Picking a crystal from crystals that contain caesium by its elastic constant C33

The task is to find, among 11 crystals that contain caesium, one whose elastic constant C33 is 32 GPa, within 3 GPa. Candidates are calculated one after another with MACE-MPA-0 in MACE 0.3.16.

The candidates and their mean nearest-neighbour distance, as found in earlier calculations, are these:

```
candidate            mean nearest-neighbour distance (Å)
CsMn2B2 (I4/mmm)                                    2.34
Cs2IBr (P4/mmm)                                     3.89
Cs2AuBiI6 (P4/mmm)                                  3.26
CsLiI2 (P-3m1)                                      3.33
CsKI2 (P-3m1)                                       3.70
Cs2Zn3TeN2 (P6/mmm)                                 2.47
Cs4VBiCl12 (R-3m)                                   2.76
CsScPBr (R3m)                                       2.95
CsNaI2 (P-3m1)                                      3.49
Cs2LaTa2O8 (P4/mmm)                                 2.31
CsLuTi2O6 (P4/mmm)                                  2.10
```

Earlier results for crystals that contain caesium point to a trend. A larger mean nearest-neighbour distance mostly comes with a lower elastic constant C33, so we pick candidates accordingly.

We start with Cs2IBr. Its elastic constant C33 comes out as 24 GPa.

The result is below the target, which points to a crystal with a smaller mean nearest-neighbour distance. For CsKI2, with a mean nearest-neighbour distance of 3.70 Å, the value obtained is 22 GPa.

Contrary to the rule of thumb, CsKI2 takes us further from the target. The mean nearest-neighbour distance is clearly not the only factor, and we continue. Because the result is too low, CsLiI2 is calculated next. Its mean nearest-neighbour distance of 3.33 Å is smaller, and it yields 32 GPa.

That matches the target within the tolerance. This crystal is the one we were looking for.